**Screening of crystals of space group R3 that contain oxygen for a target bulk modulus**

Which of 13 crystals of space group R3 that contain oxygen has a bulk modulus of 148.9 GPa within 3.0 GPa? To answer this, the bulk modulus was calculated candidate by candidate using SevenNet-l3i5 in SevenNet.

The candidates and their volumes per atom, as obtained in earlier calculations, are as follows.

```
candidate   volume per atom (Å³)
FeRuBi2O6                  12.78
ScAlO3                     10.64
CaSc2HfO6                  12.75
Y3TiO6                     13.82
MgCdGeSnO6                 11.69
TiZn2GeO6                  10.26
LuAlGa2O6                  10.43
LiAlSn2O6                  10.93
NaNb2AgO6                  12.73
ScTi2BiO6                  11.92
Ti2RuBiO6                  11.67
Zn3TeO6                    11.25
GeSb2O6                    13.90
```

The choice of candidates relied on earlier results for crystals of space group R3 that contain oxygen, in which the bulk modulus is mostly lower where the volume per atom is larger.

1. First, LuAlGa2O6 was calculated. The result is 176.8 GPa.
2. To lower the result, a candidate with a larger volume per atom was selected: Ti2RuBiO6, with 11.67 Å³. It gives 150.7 GPa.

This crystal meets the criterion, and the search stops here.